## Selection of a crystal with a specified elastic constant C12 from crystals of space group P4/nmm

It was to be determined which of 11 crystals of space group P4/nmm has an elastic constant C12 of 104.30 GPa within 8.00 GPa. Candidates were calculated one after the other using SevenNet 0.13.0 at the SevenNet-0 level.

From earlier calculations, the following values of mean nearest-neighbour distance are available for the candidates.

| candidate | mean nearest-neighbour distance (Å) |
|---|---|
| ZrNbN2 | 2.203 |
| CaTi2Sn2 | 2.928 |
| MgPd2Sn2 | 2.755 |
| TaPd | 2.721 |
| ZrMoN2 | 2.142 |
| LaSnO | 2.614 |
| MoO3 | 1.827 |
| LuHS | 2.434 |
| NbWC | 2.117 |
| ScInN2 | 2.264 |
| ZrSeO | 2.448 |

In earlier results for crystals of space group P4/nmm, candidates with a larger mean nearest-neighbour distance mostly showed a lower elastic constant C12. The search is directed accordingly.

The calculations began with MoO3, whose elastic constant C12 came out as 148.31 GPa. A result above the target was obtained, so NbWC was selected, having a larger mean nearest-neighbour distance of 2.117 Å. The calculation gave 255.22 GPa. The result for NbWC moved away from the target, contrary to the rule of thumb. The mean nearest-neighbour distance is therefore not the only factor, and the search was continued. Since the last result was too high, a candidate with a larger mean nearest-neighbour distance was taken. For TaPd (2.721 Å), 223.84 GPa was obtained. Since the last result was too high, a candidate with a larger mean nearest-neighbour distance was taken. For CaTi2Sn2 (2.928 Å), 65.06 GPa was obtained. A linear estimate from the last two results placed the target at a mean nearest-neighbour distance of about 2.877 Å. The nearest candidate left was MgPd2Sn2 (2.755 Å), which gave 98.61 GPa. This crystal is therefore the one that was sought, and the search is ended.